### Screening crystals of four elements for a target band gap

The aim here is to find which of 13 crystals of four elements has a band gap of 0.89 eV within 0.20 eV, calculating the band gap with HSE06 in VASP for one candidate at a time. The crystal structures used here had been relaxed beforehand with r2SCAN.

Each candidate's mean atomic mass, available before the search, appears in the table below.

```
candidate           mean atomic mass (u)
Cu2HgGeTe4 (I-42m)                   114
AlGa3Sb2P2 (Cm)                       68
Ga3In3As5P (P1)                       80
Al4Cu4Se7S (Imm2)                     59
SnBiPS6 (R3)                          61
Y3ScIn2N6 (Pmmm)                      52
Na6SbAsO8 (P23)                       29
Ti2SnPb3O9 (Pm)                       65
BeCu2SnSe4 (Aem2)                     71
LuScTi2O7 (C2)                        39
Cd4P6ICl (C2)                         66
BeAl2SiP4 (I-42m)                     27
Al2In2As3P (Amm2)                     67
```

The choice of candidates was guided by a trend seen earlier for crystals of four elements: where the mean atomic mass is higher, the band gap is mostly smaller.

The first candidate is Al2In2As3P, whose band gap comes out as 1.66 eV. Being too high, the result leads to BeCu2SnSe4, a candidate with a higher mean atomic mass of 71 u. Its calculation gives 0.00 eV. Since the result lies below the target, the next candidate has a lower mean atomic mass. It is AlGa3Sb2P2, at 68 u, and it gives 0.87 eV. With a result of 0.87 eV, AlGa3Sb2P2 meets the target of 0.89 eV, and the search ends after three runs.